Among 9 crystals that contain scandium, a crystal with a density of 4.89 g/cm³, within 0.08 g/cm³, is sought. Calculations with PBE in GPAW are carried out for one candidate after another.

The candidates are listed below together with their known mean atomic mass.

| candidate | structure | mean atomic mass (u) |
|---|---|---|
| ScSb | rock salt | 83 |
| YScAl2N4 | P3m1 | 30 |
| ScV2BrN2 | P-6m2 | 42 |
| ScNbVMo | Pm | 71 |
| Sc3InN4 | I4/mmm | 38 |
| ScVAl2Sb2 | F222 | 66 |
| Sc2Al3InN6 | Amm2 | 31 |
| ScAlBi2O6 | R3 | 59 |
| Sc3PbSe4 | Pm-3m | 82 |

A trend known from earlier results for crystals that contain scandium was used: a higher mean atomic mass mostly goes with a higher density. The search begins with ScNbVMo, which gives 6.93 g/cm³. Since the value is too high, a candidate with a lower mean atomic mass is chosen. Sc2Al3InN6 (31 u) gives 4.92 g/cm³. The target of 4.89 g/cm³ is matched within the tolerance by this crystal, and the search was closed after two runs.